For BAs (zinc blende), the pressure is varied until the volume per atom comes within 0.1 Å³ of 13.4 Å³, with each setting calculated in Quantum ESPRESSO at the PBEsol level. Calculations can be performed only at 0, 2.5, 5, 7.5 and 10 GPa.

The initial setting is 10 GPa, for which the calculation gives 12.8 Å³.

The next setting is 5 GPa, since the value so far is too low and pressure lowers the volume per atom. The run with 5 GPa returns 13.2 Å³.

From a linear estimate based on the last two results, the target is expected near 2.5 GPa. The closest setting that can be used is 2.5 GPa, where 13.4 Å³ is obtained.

With this result inside the tolerance, the search is complete after three runs.